The goal is a transverse strain of -0.78 %, within 0.09 %, for Fe2CoNi (P2/m), and the setting we vary is the strain along [010] under uniaxial stress. All runs use PBEsol in VASP. The settings open to us are -2, -1, +1 and +2 %, and no runs are possible in between.

Starting from -1 %, the result is 0.50 %. Our current value is too high. Physics points the way here: a crystal that is stretched in one direction usually shrinks across it. Following that, we moved to +2 % and obtained -0.75 %. This lies within the tolerance of the target, so the search ends here, after two runs.